The aim is to find, among 9 crystals that contain zirconium, one with a formation energy of -0.878 eV/atom (tolerance 0.100 eV/atom). Candidates are calculated one by one using PBE in GPAW 26.7.0. The candidates and their mean nearest-neighbour distances, as obtained in earlier calculations, are as follows:

| candidate | structure | mean nearest-neighbour distance (Å) |
|---|---|---|
| Zr2SiC | Pmmn | 2.375 |
| ZrHfGe2O8 | I-4 | 1.862 |
| SrZrPd4Si4 | P4mm | 2.559 |
| Sr2ZrTiO6 | I4/m | 2.125 |
| ZrHf2TiO8 | P-42m | 2.004 |
| ZrHfO4 | R-3m | 2.206 |
| CaZrTiPbO6 | I-4 | 2.109 |
| ZrTi2C3 | P-3m1 | 2.218 |
| CsZrCl3 | P6_3/mmc | 2.851 |

For crystals that contain zirconium, earlier results link a larger mean nearest-neighbour distance to a higher formation energy in most cases, so candidates were chosen with this in mind.

CaZrTiPbO6 is calculated first and gives -2.761 eV/atom. With the result too low, the next choice is SrZrPd4Si4, which has a larger mean nearest-neighbour distance (2.559 Å). The calculation gives -0.685 eV/atom. Too high. Moving to a smaller mean nearest-neighbour distance, the search takes Zr2SiC, at 2.375 Å, which returns -0.698 eV/atom. As the result exceeds the target, the next candidate has a smaller mean nearest-neighbour distance. ZrTi2C3 (2.218 Å) yields -0.851 eV/atom. That matches -0.878 eV/atom closely enough, so the search stops after four runs.